The question is at which biaxial strain in the (11-20) plane the density of ScInN2 (R-3m) reaches 6.492 g/cm³, within 0.010 g/cm³. Calculations with PBEsol in the unnamed code are used to answer it. Runs can be carried out at 0, +1, +2 and +3 %, and at no other setting.

At 0 %, the first calculation gives 6.582 g/cm³. So far the value is too high. The relevant fact is that stretching a crystal usually lowers its density. Accordingly, +1 % is tried next. Its result is 6.488 g/cm³. With this value the target is reached within the tolerance. The search is complete. Between the runs, the value would equal 6.492 g/cm³ at roughly +0.96 %.